The question is which of 11 crystals of space group Imm2 has an effective electron mass of 1.09 mₑ to within 0.03 mₑ. The effective electron mass is obtained candidate by candidate from PBE calculations in GPAW.

We begin from the minimum direct gaps obtained in earlier calculations, shown for each candidate in the table that follows.

```
candidate    minimum direct gap (eV)
Zr2HfGeO8                        2.1
SnSiO4                           2.7
KLaZr2O6                         3.7
Al2Ga2InAs5                      0.5
Cd4PbSe5                         1.4
Sc2AlIn2N5                       1.4
Na2Sb2SeO3                       1.3
Zr3Hf3N8                         0.9
ZrTi2SnO8                        1.8
Al4GaAs5                         1.4
ScPb2SbO6                        2.9
```

Earlier results for crystals of space group Imm2 show that those with a larger minimum direct gap mostly have a larger effective electron mass, and we use this to guide the choice of the next candidate. The search starts with Zr3Hf3N8, for which the result is 0.27 mₑ. The value is too low. A larger minimum direct gap should help, so we take ScPb2SbO6, whose minimum direct gap is 2.9 eV, and obtain 0.38 mₑ. As this falls short, the next choice is KLaZr2O6, whose minimum direct gap of 3.7 eV is larger, and its result is 1.09 mₑ. We have therefore found the crystal in question and can stop here.